**Matching a target maximum zone-centre phonon frequency without LO shift within a set of crystals that contain germanium**

We have 14 crystals that contain germanium. We want one whose maximum zone-centre phonon frequency without LO shift is 919.34 cm⁻¹, give or take 30.00 cm⁻¹. The maximum zone-centre phonon frequency without LO shift comes from PET-MAD-S 1.6 calculations in UPET, one crystal after another. Each candidate's volume per atom has been calculated before. The values are listed below.

| candidate | structure | volume per atom (Å³) |
|---|---|---|
| Si3Ge3N8 | R-3m | 9.0 |
| GeSnTe2 | R-3m | 29.5 |
| K2GeSnCl6 | P4/mmm | 31.0 |
| TiGe2SnO8 | Cmm2 | 10.3 |
| Ge2BiSb3S8 | C222 | 23.7 |
| LaPd2Ge2 | I4/mmm | 19.3 |
| Ba2GeSnF12 | C2/m | 14.5 |
| Ru2SiGe | P2_1 | 13.8 |
| Si3Ge3C | Cm | 18.0 |
| W3GeO8 | Pmmm | 10.7 |
| Si3Ge9Sn4 | P3m1 | 25.3 |
| CsGeI2F | P4/mmm | 33.2 |
| VPdGe | P4/nmm | 14.7 |
| TaWSi2Ge2 | Amm2 | 14.7 |

Earlier results for crystals that contain germanium show that a larger volume per atom mostly goes with a lower maximum zone-centre phonon frequency without LO shift. This guides the choice.

The search begins with Si3Ge9Sn4, which gives 444.15 cm⁻¹. The result is below the target. Next: a crystal with a smaller volume per atom, namely W3GeO8 (10.7 Å³). Result: 817.49 cm⁻¹. Since the result is too low, we choose a crystal with a smaller volume per atom. This is Si3Ge3N8, at 9.0 Å³. Its result is 912.80 cm⁻¹. This is the crystal we wanted. It took three runs.